### Workflow record: band gap of Y2GaInO6 (R3) controlled by pressure

This search looked for the pressure that brought the band gap of Y2GaInO6 (R3) to 3.011 eV, with a tolerance of 0.010 eV, using PBEsol in VASP. Only the settings 0, 4, 8, 12 and 16 GPa were available for the runs.

Starting at 0 GPa, the calculated value was 2.800 eV. The first run sat at one end of the range of settings and fell short of the target. With settings left on one side only, 8 GPa was chosen next. It gave 2.988 eV. Since the last step had not gone far enough, the next run went on to 16 GPa. It gave 3.059 eV. A linear estimate from the last two runs put the target at about 10.6 GPa, so the next run was made at the nearest available setting, 12 GPa. It gave 3.036 eV. Between the neighbouring settings 8 GPa and 12 GPa the result crossed the target of 3.011 eV, but neither setting gave a value within the tolerance, so no setting was found. The closest was 8 GPa at 2.988 eV. On a straight line between the two results, the target was reached at about 9.9 GPa.